Which of 10 crystals that contain sulfur has a density of 7.85 g/cm³, within 0.10 g/cm³? The density is calculated for one candidate at a time with BLYP+D4 in GPAW 26.7.0. The following table gives the mean atomic mass, which is known for all candidates.

| candidate | mean atomic mass (u) |
|---|---|
| HfS2 (CdI2 type) | 80.9 |
| MnS (rock salt) | 43.5 |
| CdS (zinc blende) | 72.2 |
| SnS2 (CdI2 type) | 60.9 |
| PbS (rock salt) | 119.6 |
| BaS (rock salt) | 84.7 |
| PtS2 (CdI2 type) | 86.4 |
| TaS2 (P6_3/mmc) | 81.7 |
| WS2 (P6_3/mmc) | 82.7 |
| MoS2 (P-3m1) | 53.4 |

Earlier results for crystals that contain sulfur show a tendency for the density to be higher when the mean atomic mass is higher. This is used to guide the selection.

The first candidate is MoS2, with a density of 5.12 g/cm³. Since the result is too low, the next candidate should have a higher mean atomic mass. We choose PtS2, with 86.4 u, and obtain 8.12 g/cm³. A linear estimate from the last two results places the target near a mean atomic mass of 83.4 u. The closest remaining candidate is WS2 (82.7 u), which yields 7.82 g/cm³. This value agrees with the target of 7.85 g/cm³ within the tolerance, so this crystal is the one looked for.